### Picking a candidate from crystals of space group Cm with a given longitudinal speed of sound

Out of 12 crystals of space group Cm, the goal is one with a longitudinal speed of sound of 4.03 km/s, within 0.10 km/s. Candidates are calculated one after another with SevenNet-0 in SevenNet 0.13.0.

The mean nearest-neighbour distance of every candidate is available from previous calculations, listed below.

```json
[
  {"candidate": "CoNi2RuSi8", "mean nearest-neighbour distance (Å)": 2.3209},
  {"candidate": "HfGeSn2O8", "mean nearest-neighbour distance (Å)": 1.9941},
  {"candidate": "Mg3ScAl3In2O12", "mean nearest-neighbour distance (Å)": 1.9563},
  {"candidate": "MgZn2CdS4", "mean nearest-neighbour distance (Å)": 2.4030},
  {"candidate": "ScAlGaInSe6", "mean nearest-neighbour distance (Å)": 2.5448},
  {"candidate": "Zn3CdO4", "mean nearest-neighbour distance (Å)": 2.0271},
  {"candidate": "HfSiN2O", "mean nearest-neighbour distance (Å)": 1.7722},
  {"candidate": "In2SiGeO7", "mean nearest-neighbour distance (Å)": 1.7723},
  {"candidate": "MgZn2CdTe4", "mean nearest-neighbour distance (Å)": 2.7230},
  {"candidate": "LaY5Al2O12", "mean nearest-neighbour distance (Å)": 2.0114},
  {"candidate": "MgZn2CdSe4", "mean nearest-neighbour distance (Å)": 2.5275},
  {"candidate": "Al2Ga2Sb3As", "mean nearest-neighbour distance (Å)": 2.5860}
]
```

Looking at earlier results for crystals of space group Cm, the ones with a larger mean nearest-neighbour distance mostly show a lower longitudinal speed of sound, so the mean nearest-neighbour distance serves as a guide in the choice.

The first candidate is ScAlGaInSe6, and its longitudinal speed of sound comes out at 3.16 km/s. That is too low, so the next candidate should have a smaller mean nearest-neighbour distance: MgZn2CdS4, with 2.4030 Å. It gives 4.95 km/s. A straight line through the last two results puts the target at a mean nearest-neighbour distance of about 2.4759 Å. Of the remaining candidates, MgZn2CdSe4 comes nearest (2.5275 Å), and it gives 3.99 km/s. So this crystal is the one, found after three runs.